Finding a target band gap among films that contain zinc

The task: among 15 films that contain zinc, find one with a band gap of 0.8 eV, within 0.1 eV. Each candidate is calculated in turn with PBE in VASP 6.6.1. Below is the mean nearest-neighbour distance of each candidate, taken from earlier calculations.

```
candidate          crystal structure                     film  mean nearest-neighbour distance (Å)
ZnSb(001)                       Pbca                   12.3 Å                               2.6373
Zn3Se2S(11-20)                  P3m1                    8.0 Å                               2.3682
Zn2CrTe3(010)                   Imm2                    6.6 Å                               2.6334
ZnCdTe2(11-20)                  P3m1                    6.7 Å                               2.6803
ZnCo(10-10)                NiAs type                    4.5 Å                               2.4071
MgZn2SeS2(11-20)                P3m1                    7.9 Å                               2.3507
LiZn2Ni3(110)                      –  12 Å, Li at the surface                               2.4765
ZnCdHg2S4(010)                    Cm                   10.3 Å                               2.4344
SrZn2As2(11-20)                P-3m1                    8.5 Å                               2.6263
MgZnTe2(110)                  Pmc2_1                   11.6 Å                               2.6694
Mg2ZnHgTe4(11-20)                R3m                    9.1 Å                               2.7302
Zn2Al5(001)                     C2/m                    8.3 Å                               2.7272
CdZnS2(11-20)                   P3m1                    6.0 Å                               2.3567
Zr2Zn(101)                    I4/mmm                   12.6 Å                               2.9210
Zn3HgS4(010)                      Cm                    5.9 Å                               2.3260
```

Among films that contain zinc, a larger mean nearest-neighbour distance mostly goes with a smaller band gap. Earlier results show this. We use it to pick the next candidate.

The first candidate is Zn3Se2S(11-20). Its band gap comes out at 2.0 eV.

Above target, so the search turns to a larger mean nearest-neighbour distance. SrZn2As2(11-20) has 2.6263 Å and gives 0.8 eV.

Close enough. This is the crystal with a result near 0.8 eV, and no more candidates are needed.